### Adjustment of biaxial strain in the (010) plane for a prescribed volume per atom of MnFe3 (Pmm2)

At which biaxial strain in the (010) plane does the volume per atom of MnFe3 (Pmm2) reach 10.22 Å³, within 0.02 Å³? This is determined by calculations with r2SCAN in VASP. No settings other than -1.6, -0.8, 0, +0.8 and +1.6 % were considered in the calculations.

The first run, at 0 %, gives 9.97 Å³.

The next run used +0.8 %, which gave 10.09 Å³. This setting was chosen on the side indicated by physics, since stretching a crystal usually gives it more volume and the preceding value was too low.

By a linear estimate from the last two runs, the target lies at about +1.67 %. The run is made at the nearest available setting, +1.6 %, and gives 10.21 Å³.

The deviation from the target is within the tolerance. The search was therefore closed.